Finding the share of S replaced by Se that gives Cd2HgS3 (P3m1) a chosen mean nearest-neighbour distance

This section finds the share of S replaced by Se at which Cd2HgS3 (P3m1) has a mean nearest-neighbour distance of 2.536 Å, within 0.004 Å. The runs use PBEsol in the unnamed code. The available runs are limited to 0, 16.7, 66.7, 83.3 and 100 %.

The search starts at 66.7 %. This gives 2.584 Å. The value is too high. The direction is not yet known. A second run at 0 % gives 2.527 Å. By a linear estimate from the last two runs, the target lies at about 11 %. The next run is at 16.7 %, the closest setting. It gives 2.537 Å. This is within the tolerance. The search ends here.